**The elastic constant C13 of crystals that contain sodium and a search for a target value**

We search 9 crystals that contain sodium for one with an elastic constant C13 of 11 GPa. A deviation of up to 1 GPa is accepted. Each candidate is calculated in turn with PET-MAD-S 1.6 in UPET 0.3.1. The mean nearest-neighbour distance of every candidate is known from earlier calculations. It is shown below.

| candidate | structure | mean nearest-neighbour distance (Å) |
|---|---|---|
| Na6BiAs | P-6m2 | 3.0069 |
| NaAuSe | P6_3/mmc | 2.7938 |
| Na2ClF | P4/mmm | 2.6004 |
| Na2LiBr2Cl | P3m1 | 2.8028 |
| NaAuTe | P6_3/mmc | 2.9413 |
| NaInH4 | R-3m | 2.0474 |
| Na2TiMoO6 | P4/mmm | 2.0242 |
| NaSnBr2F | P4/mmm | 2.7989 |
| NaAgSe | P4/nmm | 2.8569 |

For crystals that contain sodium, earlier results link mean nearest-neighbour distance and elastic constant C13. When the mean nearest-neighbour distance is larger, the elastic constant C13 is mostly lower. This guides the search.

1. The first candidate is Na2LiBr2Cl. Its elastic constant C13 comes out at 18 GPa.
2. The value lies above the target. So the next candidate should have a larger mean nearest-neighbour distance. We take NaAuTe, whose mean nearest-neighbour distance is 2.9413 Å. The result is 11 GPa.

The result lies within the tolerance. So this is the crystal sought.